This search asks which strain along [0001] under uniaxial stress gives LuAlGa2O6 (R3) a density of 6.932 g/cm³, to within 0.008 g/cm³. Each step is a PBE calculation in VASP 6.6.1. Only the settings -2, -1, 0, +1 and +2 % are available for calculation.

We start at +2 % and obtain 6.805 g/cm³. The value so far is too low. Since stretching a crystal usually lowers its density, the next run moves to 0 %, which gives 6.889 g/cm³.

A linear estimate places the target around -1.0 %. We take the nearest setting, -1 %, and obtain 6.931 g/cm³. This result lies close enough to the target of 6.932 g/cm³, and the search ends after three runs.